# Searching crystals of three elements for a target band gap

The question here is which of 11 crystals of three elements has a band gap of 8.368 eV, to within 0.200 eV. We calculate the band gap for one candidate at a time with PBEsol in ABINIT.

From previous calculations, the volume per atom of each candidate is as follows.

| candidate | volume per atom (Å³) |
|---|---|
| ZrHfO4 (R-3m) | 10.68 |
| Na3Li5O4 (P-43m) | 10.49 |
| Cu2AgCl3 (I-4m2) | 20.58 |
| ScGa3N4 (P-43m) | 12.08 |
| LiInTe2 (P3m1) | 31.99 |
| NaLi7F8 (Fm-3m) | 8.62 |
| YNbO4 (I4_1/a) | 12.11 |
| PbZrO3 (cubic perovskite) | 14.20 |
| Y3AlO (Pm-3m) | 20.41 |
| KNbO3 (cubic perovskite) | 12.65 |
| MgZnO2 (C2/m) | 9.51 |

Earlier results for crystals of three elements show that those with a larger volume per atom mostly have a smaller band gap, which guides the choice.

A first calculation, for YNbO4, yields a band gap of 3.857 eV. Since the value is too low, a crystal with a smaller volume per atom comes next. That is NaLi7F8, at 8.62 Å³, and it yields 8.434 eV. That makes this the crystal we were after, and the search is complete.